**Finding the right biaxial strain in the (001) plane for a chosen static permittivity in MgO (rock salt)**

At which biaxial strain in the (001) plane does the static permittivity of MgO (rock salt) reach 10.59, to within 0.10? Calculations with PBE in Quantum ESPRESSO 7.5 can answer that. The search is confined to -1.2, 0, +1.2 and +2.4 %, as these are the only settings at which runs can be made.

The first run, at +1.2 %, gives 11.75. That is too high, and one run does not show which way to go, so a second run is made at −1.2 %. It gives 10.60. That meets the target within the tolerance, so no further runs are needed.